Among 11 crystals of four elements, we seek one whose formation energy is −1.705 eV/atom within 0.100 eV/atom, calculating candidates one by one with PBEsol in VASP.

Earlier calculations provide the mean nearest-neighbour distance of all candidates, as summarized below.

| candidate | mean nearest-neighbour distance (Å) |
|---|---|
| Sr2VMnO6 (P4/mmm) | 2.043 |
| Sc2Al5InO12 (R3) | 1.907 |
| Al2BSbP2 (P3m1) | 2.220 |
| Co2Ni2RuSi10 (I4mm) | 2.309 |
| Y6ScBN8 (P2/m) | 2.265 |
| Mg2AlAgS4 (Ama2) | 2.325 |
| TaWMoN3 (P3m1) | 2.178 |
| InAgTeS (I2_12_12_1) | 2.581 |
| LaDyAl2O6 (R32) | 1.985 |
| Nb4VAlN6 (P3m1) | 2.113 |
| Li4Mg4BiAs3 (P-43m) | 2.708 |

Earlier results show a trend among crystals of four elements: the mean nearest-neighbour distance and the formation energy mostly rise together, so a larger mean nearest-neighbour distance points to a higher formation energy. The candidates are chosen accordingly.

Calculation starts with Sr2VMnO6, whose formation energy comes out at −2.660 eV/atom. The value is too low, which points to a larger mean nearest-neighbour distance. The next candidate, Al2BSbP2 at 2.220 Å, gives −0.232 eV/atom. From a linear estimate, the target should correspond to a mean nearest-neighbour distance of about 2.113 Å. Next is Nb4VAlN6, whose mean nearest-neighbour distance of 2.113 Å is nearest to that, giving −1.192 eV/atom. After three runs, the search stops short of its aim. The accumulated results and the guiding rule place the mean nearest-neighbour distance of the wanted crystal between 2.043 Å and 2.113 Å. None of the remaining candidates lies in that interval, and the nearest value obtained was −1.192 eV/atom, for Nb4VAlN6.